We want to know at which biaxial strain in its plane the band gap of ZnSnBr6 (single layer) comes to 2.498 eV, allowing 0.001 eV either way. r2SCAN calculations in VASP will tell us. The structures used here come from an earlier relaxation with PBEsol. In this exercise, calculations are limited to 0, +1, +2 and +4 %.

Starting at 0 %, we obtain 2.501 eV. With +1 %, the next run gives 2.498 eV. This is the only direction left, because the first run used the last setting at one end of the range and its value was too high. This lies within the tolerance of the target, so no further runs are needed.